**How to find the biaxial strain in the (010) plane that gives Na2SiO3 (Cmc2_1) a wanted band gap**

We want to find the biaxial strain in the (010) plane at which Na2SiO3 (Cmc2_1) has a band gap of 3.84 eV, allowing 0.01 eV either way. Each run is a calculation with WC in SIESTA 5.4.2. Runs are available at -1, 0, +1 and +2 % and at no other settings.

To begin, we try -1 %. The result is 3.99 eV. The value from the first run, made at the end of the range, is too high. The remaining settings all lie on one side, so +1 % comes next. It yields 3.90 eV. Drawing a straight line through the last two results, we expect the target near +2.3 %. We run at +2 %, the closest setting we can use, and get 3.84 eV. This result is close enough to the target, so the search stops after three runs.